Which of 15 crystals that contain aluminium has a density of 3.90 g/cm³, within 0.20 g/cm³? I calculate the density with PW91 in VASP 6.6.1, one candidate at a time.

Each candidate's mean atomic mass is known beforehand and appears below.

```
candidate,structure,mean atomic mass (u)
AlGa2P2N,Imm2,40.40
AlGa2As2P,P3m1,57.87
Al3In2Sb5,R3m,91.94
AlN,wurtzite,20.49
AlBiO3,R3m,56.79
Ti3Nb3Al2C4,P-3m1,43.69
AlGa3SbP3,Pmm2,56.35
ScAlO3,C2/c,23.99
Al3In2Bi5,R3m,135.55
ScAlN2,P-4m2,24.99
AlGa3SbAs3,Pmm2,72.83
ScAlGa2N4,Pm,33.43
ScAlO3,R-3c,23.99
AlB2As3,I-4m2,45.56
Al2Pt,P4/mmm,83.01
```

My choice was guided by earlier results for crystals that contain aluminium. In these, a higher mean atomic mass mostly comes with a higher density.

Starting with Ti3Nb3Al2C4, I obtain a density of 5.52 g/cm³. Since the value is above the target, I choose AlN, whose mean atomic mass is lower at 20.49 u. Its result is 3.20 g/cm³. The last two results, joined by a straight line, suggest a mean atomic mass of about 27.49 u. I take ScAlN2 (24.99 u) as the nearest candidate left and get 3.30 g/cm³. Too low, so next comes AlGa2P2N with a higher mean atomic mass of 40.40 u, giving 3.92 g/cm³. The search ends with AlGa2P2N, which gives 3.92 g/cm³, after four runs.